Share of Li replaced by Ag and the lattice parameter a of Li2PdH2 (I4/mmm)

Calculations with r2SCAN in GPAW show at which share of Li replaced by Ag the lattice parameter a of Li2PdH2 (I4/mmm) comes to 4.3797 Å, within 0.0100 Å. We can compute results at 0, 50, 75 and 100 %, and at no other setting.

The first run, at 100 %, gives 4.6734 Å. The search started from an extreme setting. That run gave a value that was too high. All remaining settings therefore lie on one side. The next choice was 75 %, which gave 4.5865 Å. By a linear estimate from the last two runs, the target lies near 16 %. The closest setting is 0 %. Its result is 4.3857 Å. This meets the target of 4.3797 Å within the tolerance. The search ends after three runs.